**Screening crystals that contain hafnium for a wanted formation energy**

Target: a formation energy of −0.73 eV/atom, within 0.10 eV/atom, for one of 12 crystals that contain hafnium. Calculations are done one at a time with r2SCAN in VASP. From previous calculations, the mean nearest-neighbour distance of each candidate is listed below.

```
candidate   structure  mean nearest-neighbour distance (Å)
Hf4NbN5          R-3m                               2.2304
ZrHfN2             C2                               2.2444
Hf4ZnCdO10       Amm2                               2.0203
ZrHf2AsC          R3m                               2.4593
HfTiTa2Si8         Cm                               2.5093
ZrHf5O2            C2                               2.2364
HfTiNbWO8          Pm                               1.9917
HfNbW2Mo2        Imm2                               2.8004
HfSiGeSnO8       Cmmm                               1.8630
Hf3As4           C2/m                               2.6544
HfSi2GeS8        P3m1                               2.1386
HfCdO3         I4/mcm                               2.1225
```

For crystals that contain hafnium, earlier results link a larger mean nearest-neighbour distance with a higher formation energy in most cases. Candidates are picked with this in mind.

Run 1 is HfTiTa2Si8. Result: −0.39 eV/atom.

The result is above target. Next comes ZrHf2AsC, whose mean nearest-neighbour distance is smaller at 2.4593 Å, and it gives −0.76 eV/atom.

This crystal fits the target, and the search ends after two runs.